Target: a band gap of 1.0 eV for MoSeS (single layer), within 0.1 eV. Setting to vary: biaxial strain in its plane. Each value is calculated with r2SCAN in VASP. The available settings are 0, +1.5, +3 and +6 %. No other values can be run.

Starting at 0 % gives 1.6 eV.

The first run used the setting at one end of the range, and its value came out too high. Only settings on one side remain, so +1.5 % is next. It gives 1.3 eV.

The linear estimate from the last two runs is about +3.0 %. We take +3 %, the closest available setting. The result is 1.0 eV.

The tolerance is met, and no further run is needed.

All runs so far are collected in the table below, in order.

| strain (%) | band gap (eV) |
|---|---|
| 0 | 1.6 |
| 1.5 | 1.3 |
| 3 | 1.0 |